## Finding the isotropic strain at which MoS2 (3R-MoS2 type) reaches a given shortest interatomic distance

The task is to determine at which isotropic strain the shortest interatomic distance of MoS2 (3R-MoS2 type) comes to 2.391 Å within 0.001 Å. Each run is a PBE+D3(BJ) calculation in the unnamed code. The setting cannot be varied freely here, because results can be obtained at -2.53, -1.37, -1 and 0 % and at no other values.

Our first run is made at -1.37 %, and it gives 2.388 Å. At this stage the value is too low. It is known that stretching the lattice lengthens the bonds, and so the setting -1 % should bring the value closer to the target. The run gives 2.391 Å. Since this is close enough to the target of 2.391 Å, no further runs are needed.